The share of Si replaced by Ge is sought at which the volume per atom of Si (diamond) comes to 22.39 Å³, to within 0.20 Å³. Runs use revPBE with GPAW. The entries for this crystal cover 0, 25, 50, 87.5 and 100 % and no other settings.

At 25 %, the starting point, the result is 21.57 Å³. Below target, direction unknown: a run at 50 % gives 22.44 Å³.

With this run the target of 22.39 Å³ is reached within the tolerance, after two runs in all. By interpolation between runs, 22.39 Å³ corresponds to roughly 48.6 %.